The task: find the strain along [1-100] under uniaxial stress that gives SiTe2 (CdI2 type) a volume per atom of 27.643 Å³, within 0.010 Å³. We calculate with r2SCAN+D3(BJ) in the unnamed code. We can run the calculation only at -2.4, -1.2, 0, +1.2 and +2.4 %.

We start at -1.2 %. The result is 27.680 Å³. Our current result is too high. Because stretching a crystal usually gives it more volume, we choose -2.4 % next. That run gives 27.647 Å³. This lies within the tolerance of the target, so the search ends.